At which biaxial strain in the (0001) plane does the volume per atom of MgZnTe2 (P3m1) reach 32.827 Å³, within 0.060 Å³? Calculations with PBE in Quantum ESPRESSO answer this. Runs are available only at -1, 0, +1 and +2 %.

The run at 0 % comes first and gives 31.946 Å³. Because stretching a crystal usually gives it more volume, a result that is too low points to +1 %. That run gives 32.377 Å³. A straight line through the last two runs reaches the target near +2.0 %. The nearest available setting, +2 %, gives 32.807 Å³. That matches 32.827 Å³ within tolerance, so the search stops here, after three runs.